### Finding the uniaxial strain along z that gives Ta (bcc) the wanted energy above the undeformed crystal

For Ta (bcc), the task is to tune the uniaxial strain along z until the energy above the undeformed crystal is 1.4 meV/atom to within 0.4 meV/atom. The calculations were done with r2SCAN in the unnamed plane-wave code. We can only run at +0.5, +1, +1.5, +2, +2.5 and +3 %, which means the closest match among those is the best we can report.

Starting at +2.5 %, the result is 9.2 meV/atom. The current value is too high, and the energy rises as the crystal is deformed further. That makes +1 % the sensible next step. It gave 1.5 meV/atom. This one is inside the tolerance, which ends the search.